To find which of 8 crystals of space group R3m has a bulk modulus of 67.35 GPa within 1.00 GPa, I calculated the bulk modulus for one candidate at a time with Stillinger-Weber in LAMMPS 22 Jul 2025.

For each candidate, the volume per atom is known from earlier work. The table lists them.

```
candidate,volume per atom (Å³)
Cd4HgTe3Se2,31.35
Cd2TeSe,30.72
Zn4HgTe2Se3,25.77
CdHg4Te4Se,32.59
Zn4CdSe3S2,22.62
Zn5Te3S2,25.00
Zn4CdSe4S,23.12
Cd5Se4S,27.09
```

Looking at earlier results for crystals of space group R3m, the ones with a larger volume per atom mostly show a lower bulk modulus, so the volume per atom serves as a guide in the choice.

1. For CdHg4Te4Se, the first one tried, the bulk modulus is 43.99 GPa.
2. To bring the value up, the next candidate needs a smaller volume per atom. That is Zn4HgTe2Se3, with 25.77 Å³, which gives 67.56 GPa.

So this crystal is the one, found after two runs.